Goal of this workflow: among 8 crystals of 5 elements, find one whose band gap is within 0.10 eV of 3.72 eV. The candidates are calculated one at a time in the unnamed code at the r2SCAN+D3(BJ) level. The structures used here were relaxed beforehand with PBEsol.

To guide the choice, here is the known mean atomic mass of each candidate.

```
candidate,mean atomic mass (u)
ZrHfSi3GeN8 (Pm),38
RbKAlAgF6 (F-43m),37
AlGaIn2As3P (Cm),73
Sc2AlGaSiO8 (Cm),26
Al3Ga4InSb4As4 (Pm),79
Na2Ag2Sb4Se7S (Cm),83
AlGa2In3As3P3 (Cm),69
Na3AgSb4Se7S (Cm),78
```

Earlier results for crystals of 5 elements show that those with a higher mean atomic mass mostly have a smaller band gap. This guides which candidate to try next.

To begin, we calculate Na2Ag2Sb4Se7S and obtain 0.15 eV.

We need to go up, so we try RbKAlAgF6, whose mean atomic mass of 37 u is lower. The calculation gives 3.74 eV.

Since the value is within the tolerance, this is the crystal the search was meant to find.